We want to know the share of Cs replaced by Rb at which Cs2IBr (P4/mmm) has a lattice parameter c of 8.537 Å, to within 0.020 Å. The runs below were done with PBEsol in VASP 6.6.1. Keep in mind that runs exist for 0, 25, 50, 75 and 100 % only.

A first calculation at 25 % yields 8.706 Å. Too high. Since one point says nothing about the direction, we make a second run at 75 %, which gives 8.540 Å. This is within the tolerance, so the search stops here.